HfGe2SnO8 (I-4): minimum direct gap against strain along [001] under uniaxial stress

We look for the strain along [001] under uniaxial stress at which HfGe2SnO8 (I-4) has a minimum direct gap of 2.50 eV. A deviation of up to 0.01 eV is accepted. Each run is a PBEsol calculation with VASP. The list of possible settings is fixed: -1.6, -0.8, 0, +0.8 and +1.6 %. Runs at other settings are not possible.

The search begins at 0 %, with a result of 2.42 eV. The value is below the target. To find the direction, a second run is made at -0.8 %. The result is 2.46 eV. A linear estimate from the last two points puts the target near -1.60 %. We run -1.6 %, the closest setting. It gives 2.50 eV. This value is close enough to the target of 2.50 eV. The search took three runs.